Determination of the pressure at which ZrGeO4 (Cmmm) reaches a target volume per atom

This search determines the pressure that brings the volume per atom of ZrGeO4 (Cmmm) to 11.216 Å³, within 0.020 Å³. Calculations use PET-OMat-S and are performed in UPET 0.3.1. Runs are available only at the following settings: 0, 1.5, 3, 4.5 and 6 GPa.

First run: setting 0 GPa, result 11.464 Å³. As pressure lowers the volume per atom, a value that is too high indicates on which side to continue. The next run uses 1.5 GPa and yields 11.377 Å³.

A straight line through the two most recent results crosses the target at approximately 4.3 GPa. Calculated at 4.5 GPa: 11.215 Å³. The tolerance is met. No further runs are made.